Using PBEsol in GPAW, we looked for the biaxial strain in the (11-20) plane at which the in-plane stress of MgCdHgSe3 (P3m1) comes to 0.6 GPa, allowing a deviation of 0.1 GPa. Calculations are available only at -1.6, -0.8, +0.8 and +1.6 %, so the answer is limited to these settings.

We started at +1.6 %, which gives 1.2 GPa. The value so far is too high, and since more stretching needs more tensile stress, the next run moved to −0.8 %, which gave −0.6 GPa.

From a straight line through the two latest points, the target should lie at about +0.80 %. The closest setting, +0.8 %, gives 0.6 GPa. The target, 0.6 GPa, is thus reached within the tolerance after three runs, and the search ends.